One candidate at a time, PBEsol calculations in CP2K give the band gap of 9 crystals that contain hafnium until one reaches 3.35 eV, within 0.10 eV. Structures come from an earlier relaxation with PBE.

Each candidate comes with a known mean atomic mass, as follows:

| candidate | mean atomic mass (u) |
|---|---|
| ZrHfCd2O6 (P4/mmm) | 59 |
| Hf2TiWC4 (C2/m) | 80 |
| ZrHfS4 (Pc) | 66 |
| Sr2ZrHfO6 (P4/mmm) | 54 |
| ZrHf4CN4 (R3m) | 87 |
| Hf4SiGeSn2O16 (Pmmm) | 55 |
| HfCd4SnO8 (P2/m) | 62 |
| Hf2SiSnO8 (I-4m2) | 53 |
| HfO2 (Pbca) | 70 |

Among crystals that contain hafnium, those with a higher mean atomic mass mostly have a smaller band gap, according to earlier results. The choice follows that.

First up: Hf2TiWC4. Result: 0.00 eV. Below target, so Hf4SiGeSn2O16 is chosen for its lower mean atomic mass of 55 u. It yields 1.70 eV. The last result is below the target, so the search moves to a lower mean atomic mass. Hf2SiSnO8, with 53 u, gives 3.30 eV. With this result, the crystal sought is identified.